The question is at which strain along [010] under uniaxial stress the volume per atom of MgZn2O3 (Cmc2_1) reaches 12.25 Å³, within 0.01 Å³. I answer it with SevenNet-0 calculations in SevenNet. The set of settings I can compute is fixed to -3, -2, -1 and 0 %, and no other setting can be checked.

I start at 0 %. The result is 12.36 Å³. The last run left the value too high. Given that stretching a crystal usually gives it more volume, the next setting should be −1 %. With it I get 12.32 Å³. From a straight line through the last two results, I expect the target near −2.8 %. At −3 %, the nearest setting I can use, the result is 12.24 Å³. The result lies within the tolerance. I end the search after three runs.